### Search of crystals that contain cobalt for a given density

Search across 11 crystals that contain cobalt. Target density: 8.45 g/cm³ ± 0.10 g/cm³. Each candidate is run with PET-OMat-S in UPET.

Mean atomic mass, already available, per candidate:

```
candidate      structure  mean atomic mass (u)
Fe4Co3Ni            Cmmm                  57.4
CoAs2               Pnnm                  69.6
LiFe3Co3Si3Ge        R3m                  46.2
TiAlCoCu            P4mm                  49.3
CoNi2Ru3Si3        I-4m2                  62.6
ScCoH2              Pmmm                  26.5
Fe9CoPdPt             Pm                  71.9
CoAg2Sb          Heusler                  99.1
Co2NiCu             P3m1                  60.0
Fe2CoCu             Pmmm                  58.5
Co3Au3Sn2           Pmm2                 125.6
```

Earlier results on crystals that contain cobalt show a trend: where mean atomic mass is higher, density is mostly higher. Candidates are chosen with this in mind.

First candidate: Co3Au3Sn2. Density: 12.59 g/cm³. The result is above target, so Fe9CoPdPt, with a lower mean atomic mass of 71.9 u, is next. It gives 9.50 g/cm³. From a linear estimate, the target lies at a mean atomic mass of about 53.7 u. Fe4Co3Ni has 57.4 u and yields 8.30 g/cm³. A straight line through the last two results puts the target at a mean atomic mass of about 59.2 u. Closest remaining: Fe2CoCu (58.5 u), giving 8.51 g/cm³. Target met. This crystal ends the search after four runs.